The aim is the biaxial strain in the (110) plane giving GaIn2P3 (I-4m2) a mean nearest-neighbour distance of 2.448 Å, within 0.001 Å, found by PET-MAD-S 1.6 calculations in UPET. Results are available solely for -3, -2, -1 and 0 %.

Initially, at 0 %, the value is 2.470 Å. It is known that stretching a crystal usually moves its atoms apart. As the value obtained so far is too high, −2 % is chosen next and yields 2.455 Å. By a straight line through the two latest runs, the target lies at about −2.9 %, so −3 % is next, giving 2.448 Å. The result matches the target of 2.448 Å within the tolerance, so the search ends after three runs.